Calculations with VASP 6.6.1 at the r2SCAN+rVV10 level were carried out candidate by candidate to find which of 14 crystals of space group Pm has a minimum direct gap of 1.471 eV within 0.040 eV.

Table entries below give the volume per atom of each candidate as known from earlier calculations.

| candidate | volume per atom (Å³) |
|---|---|
| Pb8Te3Se4S | 30.94 |
| Ge3PbSe4 | 24.87 |
| Pb4Te2SeS | 31.23 |
| GeBiSbTe4 | 32.06 |
| GeSn3Se4 | 26.33 |
| Sn8Te3Se4S | 28.97 |
| HfSeS | 23.77 |
| WMoSeS3 | 18.75 |
| Pb4TeSe2S | 30.21 |
| Ge3PbS4 | 22.10 |
| Ge8Te3Se4S | 25.15 |
| Sn2SeS3 | 23.88 |
| Sn4TeSe3 | 28.46 |
| WMoO6 | 12.25 |

Earlier results for crystals of space group Pm show that those with a larger volume per atom mostly have a smaller minimum direct gap. This guides the choice among the candidates. We began with WMoSeS3, whose minimum direct gap comes out as 1.622 eV. As the result is too high, Ge3PbS4 was taken next because of its larger volume per atom, 22.10 Å³, and it gives 1.479 eV. This crystal is therefore the one that was looked for, and the search ends after two runs.